We sought the pressure at which GaSe (R3m) had a lattice parameter c of 22.5592 Å, within 0.0700 Å, and answered the question with rev-vdW-DF2 in Quantum ESPRESSO. No settings other than 0, 1.5, 3 and 4.5 GPa could be used for the runs.

A first run was made at 3 GPa. It gave 22.8954 Å.

The value obtained so far was too high. Since pressure usually shortens the lattice parameters, the next run used 4.5 GPa, which gave 22.5987 Å. This lay within the tolerance of the target, and the search ended there after two runs.